For Si5Ge (I-4m2), the goal is a volume per atom of 20.139 Å³, with a tolerance of 0.030 Å³. The setting to vary is the biaxial strain in the (001) plane, and each run is an r2SCAN calculation in VASP. The available runs cover -2.25, -1.5, -0.75 and 0 % and nothing in between.

We start at 0 % and obtain 20.533 Å³. It is known that stretching a crystal usually gives it more volume. With the current value too high, the search moves to -0.75 % and obtains 20.337 Å³.

A linear estimate based on the last two runs lands at about -1.51 %, so the next run uses -1.5 %, the nearest available setting. It gives 20.140 Å³. With the target reached within the tolerance, no further runs are needed. In total the search took three runs.